## Tuning the uniaxial stress of MgHgS2 (P3m1) through the strain along [0001] under uniaxial stress

The aim of this part of the work was to locate the strain along [0001] under uniaxial stress for which the uniaxial stress of MgHgS2 (P3m1) equals 0.72 GPa within a tolerance of 0.10 GPa. The calculations were carried out with PBE in VASP. Since runs are possible only at -2, -1, +1 and +2 %, the answer is restricted to these values.

Starting at -2 %, we obtain -1.26 GPa. It is known that more stretching needs more tensile stress. As the current result was too low, this pointed to +1 % as the next setting, and the run there gave 0.65 GPa. This is close enough to the target of 0.72 GPa to fall within the tolerance, which ended the search.